This section describes a search for the biaxial strain in the (110) plane that brings the mean nearest-neighbour distance of MnFe3 (P4/mmm) to 2.4966 Å, within a tolerance of 0.0010 Å. All runs used MEAM in LAMMPS. Only the settings -2, -1, 0, +1 and +2 % are accessible in these calculations.

We started at 0 %, which gives 2.4887 Å.

Our value is too low. We know that stretching a crystal usually moves its atoms apart, so the next setting to try is +1 %, and it yields 2.4966 Å.

The result falls within the tolerance, which completes the search after two runs.